Here we search for the isotropic strain that gives SrTiO3 (cubic perovskite) a width of the top valence band of 1.24 eV, to within 0.01 eV. The calculations are done with LDA, using the unnamed plane-wave code. Only the following settings are open to us for calculations: -3, -2.4, -1.8, -1.2, -0.6 and 0 %. Any answer must come from one of these.

Our first calculation is at −1.2 %, and the result is 1.13 eV. This is too low. From one run alone we cannot tell which way to move, so a second run is made at −2.4 %. It gives 1.20 eV. A linear estimate from the last two runs puts the target at about −3.09 %. The nearest setting we can use is −3 %, which gives 1.23 eV. That result lies within the tolerance, and we can stop here. The search took three runs.